Calculations with PET-OMat-S+D3(BJ) in UPET were used to determine the strain along [1-100] under uniaxial stress for which Ge5Sn3 (P3m1) reaches a density of 5.403 g/cm³, within 0.004 g/cm³. Calculations are available only at -1, 0, +1 and +2 %, so the answer is limited to these settings.

The search began at −1 %, where the value is 5.432 g/cm³. Given that stretching a crystal usually lowers its density, a value that is too high points toward +1 %, and the run there gave 5.373 g/cm³. By a linear estimate from the last two results the target lies near 0.0 %, so the next run was at 0 %, the closest available, giving 5.402 g/cm³. This lies within the tolerance around the target of 5.403 g/cm³, so the search ends after three runs.

Taken together, the runs described above are shown in the table below in the sequence in which they were done.

| strain (%) | density (g/cm³) |
|---|---|
| −1 | 5.432 |
| 1 | 5.373 |
| 0 | 5.402 |